## The strain along [001] under uniaxial stress required for a target mean nearest-neighbour distance in ZnSiN2 (Pna2_1)

A series of PBE+D3 calculations with SIESTA was used to identify the strain along [001] under uniaxial stress at which the mean nearest-neighbour distance of ZnSiN2 (Pna2_1) comes to 1.818 Å, within 0.001 Å. Calculations are available only at the following settings: -3, -2, -1 and 0 %.

At 0 %, the calculation gives 1.823 Å. It is known that stretching a crystal usually moves its atoms apart. As the value so far was too high, the search moved to −2 %, where the result was 1.818 Å. This lies within the tolerance of the target value, and the search therefore stops here.